# Data on W (bcc): density of states near the Fermi level versus thickness of a film with (110) faces

The search described below seeks the thickness of a film with (110) faces at which W (bcc) has a density of states near the Fermi level of 0.723 states/eV per atom, within 0.020 states/eV per atom, with every run done with PBE in FLEUR. Each structure entered these calculations after a prior relaxation with PBEsol. Runs are available at 4.5, 8.9, 13.4 and 17.9 Å and at no other settings, which means the setting in question can only be one of these.

Starting at 17.9 Å, the calculation gives 0.598 states/eV per atom. With the first run placed at an extreme setting and its result too low, the remaining choices all lay on one side of it. The search therefore continued with 13.4 Å, and the result there was 0.613 states/eV per atom. The result moved toward the target without reaching it, so the search goes on to 4.5 Å, where the value is 0.978 states/eV per atom. With the target enclosed by the runs at 4.5 Å and 13.4 Å, the calculation is repeated at 8.9 Å, in between, yielding 0.716 states/eV per atom. The result is within the tolerance of the target, which concludes the search.